At which pressure does the volume per atom of ScNbO4 (P-4m2) reach 10.68 Å³, within 0.05 Å³? Calculations with PET-OMat-S in UPET 0.3.1 answer this. Calculations are available only at the following settings: 0, 5, 10 and 20 GPa.

Starting at 0 GPa, the run gives 10.98 Å³. So far the result is too high. It is known that pressure lowers the volume per atom. The search therefore continues with 5 GPa and obtains 10.67 Å³. The search is complete, since the result now meets the target of 10.68 Å³ within the tolerance. It used two runs. An interpolation between the runs gives about 4.84 GPa for exactly 10.68 Å³.